The aim is to find, among 12 crystals that contain bismuth, a crystal whose elastic constant C12 is 45.55 GPa to within 2.00 GPa. Candidates were calculated one after another using PET-OMat-S in UPET. Values of the formation energy from earlier calculations are available for all candidates and are shown in the table.

| candidate | structure | formation energy (eV/atom) |
|---|---|---|
| MgPbBi2 | P4/mmm | -0.0016 |
| BaMg2Bi2 | P-3m1 | -0.5838 |
| VCrBi2 | P-3m1 | 0.3903 |
| In2CoNiBi2 | R3m | 0.0575 |
| Al2Ga3BiAs4 | R3m | -0.2651 |
| Ni2BiAs | P-6m2 | -0.0775 |
| Al3BiSbAs | P3m1 | -0.1257 |
| MgCuBiBr | P4/mmm | -0.1285 |
| Ag2Au3Bi | R32 | 0.0181 |
| Al5BiP4 | I-4 | -0.4400 |
| Li4CuAgBi2 | R3m | -0.3056 |
| Mg2BiSbN4 | I-4m2 | 0.0554 |

For crystals that contain bismuth, earlier results indicate that the elastic constant C12 is mostly higher where the formation energy is higher. The choice of candidates follows this tendency. The search begins with Li4CuAgBi2, which gives 29.50 GPa. The next candidate is MgCuBiBr, selected for its higher formation energy of -0.1285 eV/atom, since the previous value was too low. Its result is 44.97 GPa. This crystal meets the target within the tolerance and is the one sought.